Al2SbAs (P-4m2): finding the share of As replaced by P that gives the wanted lattice parameter a

Using r2SCAN+D3(BJ) in VASP 6.6.1, I searched for the share of As replaced by P at which Al2SbAs (P-4m2) has a lattice parameter a of 4.1488 Å, to within 0.0040 Å. The available runs cover 0, 25, 50, 75 and 100 % and nothing in between.

Starting at 75 %, I obtain 4.1118 Å.

Since the result is too low and one point gives no direction, I add a run at 100 %. It gives 4.0917 Å.

A linear estimate gives about 29 %. The nearest available setting is 25 %, and there the value is 4.1515 Å.

That is within the tolerance, so I ended the search here after three runs.